Finding the pressure at which SiGe (zinc blende) reached a chosen mean nearest-neighbour distance

I wanted to know at which pressure the mean nearest-neighbour distance of SiGe (zinc blende) would come to 2.3623 Å, within 0.0020 Å. This was worked out with LDA calculations in Quantum ESPRESSO. For this question, the available settings were 0, 1, 2, 3 and 4 GPa, and each run used one of these values.

The first run, at 0 GPa, gave 2.3798 Å. At this point the value was too high. From physics, pressure usually brings the atoms closer together. Following this, 2 GPa was run next and gave 2.3623 Å. This was within the tolerance of the target, so the search ended.